We looked for the biaxial strain in the (10-10) plane at which the density of SiC (P6_3mc) comes to 3.195 g/cm³, give or take 0.005 g/cm³. All runs were done with PBEsol in the unnamed code. Runs exist for -1, -0.5, 0, +0.5 and +1 % and for no other settings.

A first calculation at 0 % comes out at 3.221 g/cm³. The value so far is too high. Since stretching a crystal usually lowers its density, the next setting to try is +1 %, which gives 3.168 g/cm³. From the last two runs, a linear estimate gives roughly +0.49 %. The next run is at +0.5 %, the nearest available, and gives 3.195 g/cm³. This is close enough to the target of 3.195 g/cm³, and the search ends after three runs.